Calculations with rigid-ion Morse in LAMMPS 22 Jul 2025 were used to find at which biaxial strain in the (010) plane the volume per atom of TiGe3O8 (C2/m) came to 9.524 Å³, within 0.020 Å³. At no setting other than -1, 0, +1 and +2 % was a run possible.

A first calculation at 0 % yielded 9.661 Å³. It was known that stretching a crystal usually gives it more volume. As the value was too high, -1 % was chosen next, and it gave 9.531 Å³. The result lay within the tolerance around the target of 9.524 Å³, so no further run was made.